The aim is a crystal with a maximum zone-centre phonon frequency without LO shift of 574.70 cm⁻¹, within 20.00 cm⁻¹, chosen from 13 crystals that contain indium. Candidates are calculated one by one with PET-OMat-S+D3(BJ) in UPET.

From earlier calculations I already know the mean nearest-neighbour distance of each candidate:

| candidate | mean nearest-neighbour distance (Å) |
|---|---|
| In2Sb2Te3S3 (Cm) | 2.7161 |
| CsRbIn2BrCl5 (Imm2) | 2.8329 |
| In4TeSe2S (Pm) | 2.6432 |
| GaInS2 (P6_3mc) | 2.4450 |
| InB5N6 (P-62m) | 1.5179 |
| AlGa2InTe4 (P3m1) | 2.6403 |
| In2S3 (Cmc2_1) | 2.4923 |
| Y2ScInN4 (C2/m) | 2.3265 |
| AlInSe3 (R3c) | 2.5604 |
| AlIn4Sb2P3 (Cm) | 2.5373 |
| In4SbAsP2 (Pm) | 2.6007 |
| Al2InBP4 (Pm) | 2.1942 |
| LiInS2 (I-42d) | 2.4115 |

For crystals that contain indium, I know from earlier results that the maximum zone-centre phonon frequency without LO shift mostly falls as the mean nearest-neighbour distance rises. Where I need a lower maximum zone-centre phonon frequency without LO shift, I pick a candidate whose mean nearest-neighbour distance is larger.

I start with AlGa2InTe4, whose maximum zone-centre phonon frequency without LO shift comes out at 376.47 cm⁻¹. Since the value lies below the target, I choose a crystal with a smaller mean nearest-neighbour distance. This is GaInS2 (2.4450 Å), which gives 318.14 cm⁻¹. Contrary to what the rule of thumb suggests, GaInS2 is further from the target than before. The mean nearest-neighbour distance alone does not settle the matter, so I go on. Since the value lies below the target, I choose a crystal with a smaller mean nearest-neighbour distance. This is Al2InBP4 (2.1942 Å), which gives 650.21 cm⁻¹. From a linear estimate based on the last two results, the target should lie near a mean nearest-neighbour distance of 2.2512 Å. The closest remaining candidate is Y2ScInN4 (2.3265 Å). It gives 578.53 cm⁻¹. That meets the target 574.70 cm⁻¹ within the tolerance, so the search ends with this crystal.